# Finding the shear strain between [0001] and [11-20] that gives Li2TaSbO6 (R3) a chosen band gap

Our target is a band gap of 4.32 eV for Li2TaSbO6 (R3), with a tolerance of 0.01 eV. The setting we vary is the shear strain between [0001] and [11-20], and each run uses mBJ in VASP. We did not relax the structures with the same method: that step was done with PBEsol. The workflow can run calculations only at 0, +1.5, +3 and +4.5 %.

Our first setting is 0 %. The result is 4.37 eV. The first run used the setting at one end of the available range, and its result was too high. That leaves only the settings on one side, so the workflow moves on to +3 %, which gives 4.28 eV. Drawing a straight line through the last two results, we expect the target near +1.7 %. We run the closest available setting, +1.5 %, and get 4.33 eV. That is close enough to 4.32 eV to fall within the tolerance, and the search stops after three runs.